For YNi4B (P6/mmm), we seek the biaxial strain in the (0001) plane that brings the density to 7.56 g/cm³, allowing a deviation of 0.01 g/cm³. The values come from VASP 6.6.1 calculations with r2SCAN. Calculations are available at -0.5, 0, +0.5 and +1 % and at no other settings.

The first run, at 0 %, gives 7.61 g/cm³. It is known that stretching a crystal usually lowers its density. Given a value that is too high, the search turns to +1 %, where the result is 7.51 g/cm³. The linear estimate from the last two runs is about +0.50 %, and the nearest available setting, +0.5 %, yields 7.56 g/cm³. This lies within the tolerance of the target, and the search ends after three runs.